**Finding the biaxial strain in the (110) plane that gives BaTiO3 (cubic perovskite) a chosen volume per atom**

Using PBEsol in VASP, I searched for the biaxial strain in the (110) plane at which BaTiO3 (cubic perovskite) has a volume per atom of 12.38 Å³, with a tolerance of 0.05 Å³. The calculations were limited to the settings -3, -1.5, 0, +1.5 and +3 %. Any answer therefore refers to one of these values rather than to a point in between.

The first run, at 0 %, gives 12.67 Å³. It is known that stretching a crystal usually gives it more volume. As the result up to this point was too high, this pointed towards -1.5 %, which gave 12.40 Å³. The result is within the tolerance of the target, so the search finished after two runs.